Which of 12 bismuth-doped crystals that contain tin has a substitution energy of 0.7 eV within 0.1 eV? The substitution energy is calculated with PBEsol in VASP, one candidate at a time. The table lists the distance to the site's neighbours of each candidate from previous calculations.

| candidate | crystal structure | defect | mean distance to neighbours (Å) |
|---|---|---|---|
| GeSnO4 | P-42_1m | Bi-doped, cell of 24 atoms | 2.1659 |
| HfSn3O8 | P2/m | Bi-doped, cell of 24 atoms | 2.2004 |
| BaAg2SnS4 | I222 | Bi-doped, cell of 32 atoms | 2.6618 |
| NiCuAgSn | F-43m | Bi-doped, cell of 32 atoms | 2.7461 |
| SnPb3Te3Se | P4/mmm | Bi-doped, cell of 32 atoms | 3.1851 |
| Sc2ZnSnO6 | R3 | Bi-doped, cell of 40 atoms | 2.2470 |
| CoSn2 | I4/mcm | Bi-doped, cell of 24 atoms | 3.1602 |
| SiGe3Sn2N8 | Pm | Bi-doped, cell of 28 atoms | 2.1576 |
| Si6GeSn | P-42m | Bi-doped, cell of 32 atoms | 2.6418 |
| Si2GeSnC2 | P3m1 | Bi-doped, cell of 24 atoms | 2.4074 |
| Hf2SiSnO8 | I-4m2 | Bi-doped, cell of 24 atoms | 2.1513 |
| InSnBrO3 | Pmmm | Bi-doped, cell of 24 atoms | 2.3376 |

The choice uses the trend found earlier for bismuth-doped crystals that contain tin: a larger distance to the site's neighbours mostly comes with a lower substitution energy. The first candidate, Bi-doped BaAg2SnS4, gives 1.3 eV. The value exceeds the target, so Bi-doped CoSn2, with a larger distance to the site's neighbours of 3.1602 Å, comes next and gives 0.7 eV. This crystal matches the target of 0.7 eV within tolerance and is the one sought, found after two runs.